Here we have 11 crystals that contain aluminium. We want one whose band gap is 2.83 eV, give or take 0.10 eV. The runs use HSE06+D3(BJ)-ATM in the unnamed plane-wave code, one candidate at a time. The atomic positions and cells had been relaxed with PBEsol before these runs.

The table gives the known mean atomic mass of each candidate.

| candidate | structure | mean atomic mass (u) |
|---|---|---|
| ScAlGa2O6 | P1 | 31 |
| Al2Ga3InN6 | P3m1 | 38 |
| AlGa2In3As6 | C222 | 80 |
| AlGa5N6 | P3m1 | 38 |
| Al3Ga2InN6 | Cm | 35 |
| Ga3AlAs4 | R3m | 67 |
| ScAl2Ga3N6 | P3m1 | 33 |
| InAlN2 | R3m | 42 |
| AlIn5N6 | P3m1 | 57 |
| AlIn2Sb3 | Imm2 | 104 |
| AlGaCu2O4 | P-3m1 | 36 |

For crystals that contain aluminium, earlier results link mean atomic mass and band gap. Where the mean atomic mass is higher, the band gap is mostly smaller. This helps us pick candidates.

We begin with Al2Ga3InN6 and obtain 2.30 eV.

This lies below the target. So we move to a lower mean atomic mass. ScAlGa2O6 has 31 u and gives 4.89 eV.

The result is too high. A crystal with a higher mean atomic mass should help. We choose Al3Ga2InN6, at 35 u, and get 3.24 eV.

This lies above the target. So we move to a higher mean atomic mass. AlGaCu2O4 has 36 u and gives 2.84 eV.

This crystal meets the target of 2.83 eV. The search ends after four runs.